I want to know at which biaxial strain in the (0001) plane the volume per atom of SiO2 (P3_221) comes to 13.0 Å³, within 0.1 Å³. To find out, I run r2SCAN calculations in the unnamed code. The settings at which I am able to carry out runs are -2, -1, 0, +1 and +2 %.

A run at −1 % comes first, and it yields 12.4 Å³.

My result is too low at this point. Since stretching a crystal usually gives it more volume, the next setting should be +1 %. It gives 12.8 Å³.

From the last two runs, a straight line suggests about +2.0 %. I take +2 %, the nearest available setting, which gives 13.1 Å³.

The result is close enough to the target, so I end the search after three runs.